We looked for the strain along [001] under uniaxial stress that brings the minimum optical phonon frequency of Ba2MgWO6 (Fm-3m) to 97 cm⁻¹, with a tolerance of 1 cm⁻¹, using MACE-MPA-0 in MACE 0.3.16. The calculations could be done at -4.5, -3, -1.5 and 0 % only.

At 0 %, the result is 115 cm⁻¹. The value from the first run, at the extreme setting, was too high. With only one direction left to go, we moved on to -1.5 %. This run gave 112 cm⁻¹.

Since the last step helped but did not reach the target, we continued to -4.5 %, which gives 97 cm⁻¹. That lies within the tolerance of the target, so no more runs are needed.

For reference, the following table collects every run described above in the order they were done.

| strain (%) | min. optical phonon at Γ (cm⁻¹) |
|---|---|
| 0 | 115 |
| -1.5 | 112 |
| -4.5 | 97 |